Tuning of the minimum direct gap of Li3As (P6_3/mmc) by strain along [0001] under uniaxial stress

Sought is the strain along [0001] under uniaxial stress at which Li3As (P6_3/mmc) has a minimum direct gap of 1.442 eV, within 0.010 eV. Calculations with RPBE in SIESTA 5.4.2 are used. Only 0, +1, +2 and +3 % are supported as settings for new runs.

The first run, at 0 %, gives 1.596 eV.

With the end of the range already tried and found too high, the remaining settings all lay on one side. Of these, +2 % was chosen next. It gave 1.446 eV. This is within the tolerance, and the search ends.